We look for the pressure at which the change in volume per atom of PbBi5 (P-62m) equals -6.744 %, allowing a tolerance of 0.300 %. The answer comes from calculations with PBE+D3 in CP2K. The data set covers the settings 1.5, 3, 4.5 and 6 GPa and no others.

Run one is made at 6 GPa. It gives -8.760 %. Run one used an extreme setting and fell short of the target. With only one direction left to try, 3 GPa came next and gave -4.920 %. The last two results, joined by a straight line, reach the target at about 4.4 GPa. Taking the nearest available setting, 4.5 GPa, gives -6.950 %. At 4.5 GPa the result, -6.950 %, lies close enough to -6.744 %, and the search ends after three runs.